The volume per atom of AgCl (rock salt) depends on the strain along [001] under uniaxial stress. Target: 21.23 Å³, tolerance 0.02 Å³. Each run is an r2SCAN calculation in GPAW 26.7.0. Results can be obtained only for -1.5, 0, +1.5 and +3 %.

At 0 %, the first calculation gives 21.31 Å³. Current result: too high. From physics, stretching a crystal usually gives it more volume. So the search moves to -1.5 %. Result: 21.23 Å³. The target was 21.23 Å³. This result is within the tolerance, so the search stops.